# Looking for the biaxial strain in the (11-20) plane that gives PtRu (WC type) the wanted Fermi velocity

Goal for PtRu (WC type): find the biaxial strain in the (11-20) plane at which its Fermi velocity reaches 3.863 ×10⁵ m/s, within 0.020 ×10⁵ m/s. We calculate this with r2SCAN in GPAW 26.7.0. The available settings are limited to -3, -1.5, 0, +1.5 and +3 %, and the answer must be sought among these.

The first run, at 0 %, gives 3.658 ×10⁵ m/s. Too low so far. To see which direction helps, a second run at −1.5 %: 3.723 ×10⁵ m/s. Drawing a straight line through the last two points puts the target near −4.7 %. So next is −3 %: 3.875 ×10⁵ m/s. This falls within the tolerance of the target, and the search ends after three runs.